The question here is which of 12 crystals of three elements has a minimum direct gap of 7.18 eV, within 0.20 eV. We calculate the minimum direct gap one candidate at a time, with B3LYP in PySCF. We started from structures that had been relaxed with r2SCAN.

The following table gives the mean atomic mass of each candidate, known before the search starts.

| candidate | mean atomic mass (u) |
|---|---|
| AlGa3Sb4 (Amm2) | 90.40 |
| BaSiF6 (R-3m) | 34.93 |
| Pb2SeS (R-3m) | 131.36 |
| RbClO3 (R3m) | 33.78 |
| YTlS2 (P6_3/mmc) | 89.35 |
| Al3P2N (P3m1) | 26.15 |
| KSnI3 (cubic perovskite) | 107.70 |
| AlB3P4 (Amm2) | 22.91 |
| ScTlS2 (P6_3/mmc) | 78.36 |
| Cd3TeSe2 (P3m1) | 103.80 |
| B2PN (P-4m2) | 16.65 |
| KClO3 (R3m) | 24.51 |

In earlier results for crystals of three elements, the minimum direct gap was mostly smaller where the mean atomic mass was higher. We use that to pick the next candidate.

1. For Pb2SeS, the first candidate, we get 1.47 eV.
2. Below target. Going to a lower mean atomic mass, we calculate RbClO3 (33.78 u) and get 7.21 eV.

This crystal meets the target within the tolerance. The search took two runs in total.